Question: at what biaxial strain in the (001) plane does the volume per atom of Ba2TiSnO6 (P4/mmm) reach 13.23 Å³, within 0.03 Å³? I answered this with rigid-ion Morse calculations in LAMMPS. The setting can only take the values -1.5, 0, +1.5 and +3 %.

The initial calculation at +1.5 % gives 13.67 Å³.

The value so far is too high. Since stretching a crystal usually gives it more volume, the next setting to try is −1.5 %, which gives 13.23 Å³. The target was 13.23 Å³, and this result is within the tolerance, which ends the search.